# ReMo3S8 (Imm2): choice of strain along [100] under uniaxial stress for a target density

This entry looks for the strain along [100] under uniaxial stress at which ReMo3S8 (Imm2) has a density of 5.82 g/cm³, within 0.01 g/cm³. The runs use PBE+D3(BJ) in VASP. No setting other than -2.4, -1.2, 0, +1.2 and +2.4 % is open for a run.

The first calculation is done at 0 %. It gives 5.89 g/cm³. So far the result is too high. Since stretching a crystal usually lowers its density, the search moves to +1.2 %. The value there is 5.86 g/cm³.

A straight line through the last two runs reaches the target at about +2.8 %. The nearest available setting is +2.4 %. It gives 5.82 g/cm³. The search ends here, after three runs. The result is within the tolerance.